This part of the report searches for the biaxial strain in the (0001) plane that gives YNbBe2Si2 (P-3m1) an in-plane stress of −5.602 GPa, within 0.600 GPa, based on calculations with MACE-MPA-0 in MACE 0.3.16. Only the settings -2, -1, +1 and +2 % were available for the runs.

At +2 %, the first calculation gives 5.100 GPa.
Physics gives a clear hint here: more stretching needs more tensile stress. With the value too high, the next setting to try was −1 %, and it produced −2.926 GPa.
From a linear estimate based on the last two runs, the target should be reached at about −2.0 %. Running at the nearest available setting, −2 %, gives −6.022 GPa.
That is within the tolerance, so this run concluded the search.